For BaPd2BiSb (Pmm2), the biaxial strain in the (001) plane giving an in-plane stress of -0.663 GPa, to within 0.200 GPa, was sought through a series of calculations with SevenNet-0 in SevenNet 0.13.0. The available settings were limited to -2.4, -1.2, +1.2 and +2.4 %, and no runs were made at other values.

At -2.4 %, the starting point, the result was -1.457 GPa. The value so far was too low. Since more stretching needs more tensile stress, the next run used +1.2 %, which gave 0.804 GPa. From the last two runs, a linear estimate placed the target at roughly -1.1 %. The nearest setting available was -1.2 %, which gave -0.738 GPa. This was within the tolerance, and the search ended.